### Screening crystals that contain lead for a given mean nearest-neighbour distance

Among 14 crystals that contain lead, the search looks for a mean nearest-neighbour distance of 2.4355 Å, allowing 0.0400 Å. Each candidate is calculated separately with SCAN in VASP. The following table gives the mean atomic mass of each candidate, known before the search.

| candidate | structure | mean atomic mass (u) |
|---|---|---|
| CsPbI2Br | P4/mmm | 134.8 |
| Pb4Se3S | Pmmm | 137.2 |
| CaTiPb2O6 | P4mm | 59.8 |
| Li2MgPb | Heusler | 61.3 |
| Ge9Pb | Imm2 | 86.1 |
| Si2Ge3SnPbC | Pm | 76.5 |
| PbZrO3 | cubic perovskite | 69.3 |
| LaTiAlPbO6 | F-43m | 51.7 |
| Mg3PbSe4 | Pm-3m | 74.5 |
| InSiPb | P6_3/mmc | 116.7 |
| Pb2TeS | P4/mmm | 143.5 |
| Si2Pb | P3m1 | 87.8 |
| BaWMoPbO8 | I-4 | 62.7 |
| CaZr2PbO6 | P4/mmm | 52.6 |

Earlier results for crystals that contain lead show that those with a higher mean atomic mass mostly have a larger mean nearest-neighbour distance. This guides the choice of candidates.

First, Pb2TeS is calculated. Result: 3.1223 Å. This is too high, so the next candidate has a lower mean atomic mass: Si2Pb, with 87.8 u. It gives 2.4603 Å. This matches 2.4355 Å within the tolerance. The search ends here.